Among 14 crystals of space group Cm, the task is to find one with an effective hole mass of 0.626 mₑ, within 0.050 mₑ. Candidates were run with PBEsol in VASP, one by one.

The table lists the minimum direct gap of the candidates, as obtained in earlier calculations.

| candidate | minimum direct gap (eV) |
|---|---|
| Al2InAs3 | 1.044 |
| Zn3CdTeSeS2 | 0.393 |
| Al2InSb3 | 0.632 |
| Ga5SbAs2P2 | 0.492 |
| ZnHgS2 | 0.460 |
| Al3GaAsP3 | 1.609 |
| Cs2Ge2Br3Cl3 | 0.745 |
| Zn2Be2Te3S | 1.273 |
| AlGa4BP6 | 0.524 |
| MgZn3Hg2S6 | 0.898 |
| Ta2BiPS4O4 | 2.297 |
| Al3InSn2O8 | 1.670 |
| HfSi2Ge4SnO16 | 2.080 |
| YSc4Al2N7 | 1.024 |

Among crystals of space group Cm, a larger minimum direct gap has mostly gone with a larger effective hole mass in earlier results, and the search uses this. Starting with Al2InSb3, the calculated effective hole mass is 0.139 mₑ. Since the value is too low, the next candidate should have a larger minimum direct gap. That is Al3GaAsP3, at 1.609 eV, and it yields 0.273 mₑ. The value falls short, which points to a crystal with a larger minimum direct gap. Next is Ta2BiPS4O4 (2.297 eV), giving 1.571 mₑ. A straight-line estimate through the last two results lands at a minimum direct gap of about 1.796 eV. Since Al3InSn2O8, at 1.670 eV, is closest among the rest, it was run next and gave 1.035 mₑ. No match found. The guiding rule and the data gathered point to a minimum direct gap from 1.609 eV to 1.670 eV, and none of the remaining candidates has one in that interval. Closest so far: Al3GaAsP3, with 0.273 mₑ.